Which crystal should we pick? The candidates are 9 crystals that contain aluminium. The goal is a shear modulus of 42.56 GPa, within 2.00 GPa. We compute the shear modulus of each candidate separately, with PBEsol in VASP.

Before we start, here is the formation energy of each candidate, taken from earlier calculations.

```
candidate	structure	formation energy (eV/atom)
Al6Sb3As2P	P31m	-0.24
AlGaIn2S6	P-6m2	-0.64
Al3AsP2	P-4m2	-0.52
AlPt3	I4/mcm	-0.72
Al2InBiP2	Cm	-0.21
Al5As4P	Imm2	-0.46
AlGa3P3N	R3m	-0.39
Al3PN2	Imm2	-1.01
AlGa2InSb4	Amm2	-0.09
```

Among crystals that contain aluminium, a higher formation energy mostly goes with a lower shear modulus. This guides our choice.

1. The first candidate is Al3PN2. Its shear modulus comes out at 79.11 GPa.
2. Too high, so the next pick has a higher formation energy. That is Al3AsP2, at -0.52 eV/atom, and it comes out at 43.61 GPa.

That is our crystal. In total we made two runs.